The task is to find which of 11 films that contain yttrium has a surface energy of 0.9 J/m², within 0.1 J/m². The surface energy is calculated for one candidate at a time with PET-OMAD-S in UPET. Values of mean nearest-neighbour distance for each candidate, from earlier calculations, are listed below.

\begin{tabular}{lrrr}
\hline
candidate & crystal structure & film & mean nearest-neighbour distance (Å) \\
\hline
Y2Pd2Pb(100) & P4/mbm & 3.9 Å & 2.777 \\
YTi2Ga4(101) & I4/mmm & 12.5 Å & 2.639 \\
YAlO3(11-20) & R-3c & 10.5 Å & 1.935 \\
YInN2(110) & P4/mmm & 9.6 Å & 2.318 \\
YSc5N6(100) & C2/m & 14.6 Å & 2.150 \\
YAlInN3(11-20) & P3m1 & 4.8 Å & 2.086 \\
YAu(110) & CsCl type & 7.6 Å & 2.991 \\
YAlGe(100) & Cmcm & 8.1 Å & 2.744 \\
YNi(010) & Pnma & 4.1 Å & 2.461 \\
YN(110) & rock salt & 3.4 Å & 2.143 \\
Y2SeO2(11-20) & P-3m1 & 7.7 Å & 2.302 \\
\hline
\end{tabular}

In earlier results for films that contain yttrium, mean nearest-neighbour distance and surface energy mostly change in opposite directions. Candidates are chosen accordingly.

Starting with YAlO3(11-20), the result is 1.4 J/m². The result exceeds the target. The next candidate has a larger mean nearest-neighbour distance: YSc5N6(100) (2.150 Å), which gives 2.9 J/m². YSc5N6(100) moved the result away from the target. The mean nearest-neighbour distance is evidently an incomplete guide, and the search continues. Since the value is above the target, YAu(110) is chosen next for its larger mean nearest-neighbour distance of 2.991 Å. It yields 1.0 J/m². The result matches the target, which identifies this crystal as the one sought and ends the search.